Which of 11 crystals of space group P3_221 has a band gap of 0.90 eV within 0.20 eV? Band gap is calculated one candidate at a time with PBE in VASP.

Known mean atomic mass of each candidate:

| candidate | mean atomic mass (u) |
|---|---|
| AlBiO4 | 50.0 |
| Te | 127.6 |
| AlNO4 | 17.5 |
| AlPO4 | 20.3 |
| S | 32.1 |
| SiO2 | 20.0 |
| GaNO4 | 24.6 |
| Se | 79.0 |
| CdSe | 95.7 |
| CdTe | 120.0 |
| TiO2 | 26.6 |

For crystals of space group P3_221, earlier results link a higher mean atomic mass mostly to a smaller band gap. The choice of candidates follows this. For Te, the first candidate, band gap is 0.18 eV. Since the target is undershot, the next candidate is CdTe, whose mean atomic mass is lower at 120.0 u, and it returns 0.00 eV. The result for CdTe runs against the rule of thumb, showing that more than mean atomic mass matters. The search continues. Since the target is undershot, the next candidate is CdSe, whose mean atomic mass is lower at 95.7 u, and it returns 0.00 eV. Since the result falls short, the next pick has a lower mean atomic mass: Se at 79.0 u, yielding 1.00 eV. Match found after four runs: this crystal meets 0.90 eV within tolerance.